Among 11 crystals with the wurtzite structure, the aim is to find one with an effective electron mass of 0.36 mₑ, within 0.01 mₑ. The effective electron mass is calculated with GLLB-SC in GPAW, one candidate at a time. The crystal structures were relaxed beforehand with PBEsol.

Previous calculations have determined the minimum direct gap of all candidates. The table gives these results.

| candidate | minimum direct gap (eV) |
|---|---|
| MgS | 6.30 |
| ZnO | 2.32 |
| BeS | 7.05 |
| BN | 10.87 |
| ZnSe | 2.41 |
| SiC | 5.49 |
| AlN | 6.45 |
| GaN | 3.21 |
| MgSe | 5.00 |
| LiI | 7.35 |
| CdS | 2.49 |

For crystals with the wurtzite structure, those with a larger minimum direct gap have mostly shown a larger effective electron mass in earlier results. The choice of the next candidate follows this pattern.

1. For the first candidate, MgSe, the effective electron mass is 0.24 mₑ.
2. The target lies above this value. The next crystal should have a larger minimum direct gap, and LiI, at 7.35 eV, is chosen. Its result is 0.36 mₑ.

With this result the sought crystal is found. The search is complete.